The question is at which pressure the density of TiNiSi (half-Heusler) reaches 5.68 g/cm³, within 0.02 g/cm³. It is answered by calculations with r2SCAN in VASP 6.6.1. At settings other than 0, 5, 10 and 15 GPa, no runs could be done.

At 0 GPa, the first calculation yields 5.26 g/cm³. The current result is too low, and pressure raises the density. This fixes the side on which the next setting is chosen. At 10 GPa the calculation gives 5.54 g/cm³. A linear estimate from the last two results places the target near 15.0 GPa. The run is made at 15 GPa, the closest available setting, and yields 5.67 g/cm³. This lies within the tolerance, and the search ends after three runs.